I need the pressure at which YNi2Si2 (I4/mmm) has a lattice parameter a of 3.857 Å, with a tolerance of 0.003 Å. To find it I ran PBEsol calculations in VASP at several settings. For this check, calculations are possible at 0, 2, 4, 6 and 8 GPa only, and I cannot add intermediate settings.

Starting point: 0 GPa, with a result of 3.925 Å.
It is known that pressure usually shortens the lattice parameters. The value I have is too high, so I stepped to 2 GPa on the appropriate side and obtained 3.907 Å.
A linear estimate from the last two points puts the target near 7.6 GPa. I ran the closest setting, 8 GPa, and got 3.857 Å.
That is within tolerance, so I stopped there.